### Searching crystals that contain indium for a target elastic constant C11

Among 8 crystals that contain indium, I want one whose elastic constant C11 is 45.7 GPa, within 9.0 GPa. I run SevenNet-l3i5 in SevenNet 0.13.0, one candidate after another. Each candidate's formation energy, taken from earlier calculations, is shown below.

| candidate | structure | formation energy (eV/atom) |
|---|---|---|
| GdInO3 | P-3m1 | -2.4009 |
| In2GeSnO6 | R3 | -1.4247 |
| Na2InPb | F-43m | -0.1588 |
| Y2ScInN4 | I4/mmm | -1.2264 |
| ScGaIn2O6 | P-6m2 | -2.0974 |
| ScGa2InO6 | P-3m1 | -2.2029 |
| InCuSn | P3m1 | 0.1127 |
| RbIn6Ag4 | P-6m2 | -0.0910 |

My choice follows earlier results for crystals that contain indium, in which the elastic constant C11 is mostly lower where the formation energy is higher.

The first calculation, for ScGa2InO6, gives 259.8 GPa. The result is above the target, so the next pick has a higher formation energy. That is RbIn6Ag4, with -0.0910 eV/atom, and it gives 45.7 GPa. So this is the one, and I stop here.